## Selecting one of the crystals that contain germanium by band gap

Using CP2K with PBE+D3(BJ), the band gap is calculated for candidates from 8 crystals that contain germanium, one at a time, until one reaches 1.51 eV within 0.10 eV. The crystal structures were relaxed beforehand with PBE, a different method from the one used for the values here.

The mean atomic mass is already known for every candidate and is listed below.

```
candidate,structure,mean atomic mass (u)
Si5GeN8,I-4,23.22
Si8GeSnC10,P1,26.81
Zn3Ga2GeO8,Cm,38.30
Cu2GeSe3,Imm2,72.77
Li2Al2Si3GeO12,P1,20.84
Si4GeC5,I-4m2,24.50
ZnGeN2,Pna2_1,41.51
Li2Al2SiGe3O12,P1,25.29
```

Earlier results for crystals that contain germanium show that those with a higher mean atomic mass mostly have a smaller band gap, and this guides the choice of candidates.

The search starts with Li2Al2Si3GeO12, which gives 4.49 eV. Since the result is above the target, Zn3Ga2GeO8 is chosen next for its higher mean atomic mass of 38.30 u. Its result is 0.93 eV. With the value below the target, a candidate with a lower mean atomic mass is needed, and Si8GeSnC10 (26.81 u) gives 1.48 eV. With this the search is complete after three runs: this is the crystal required.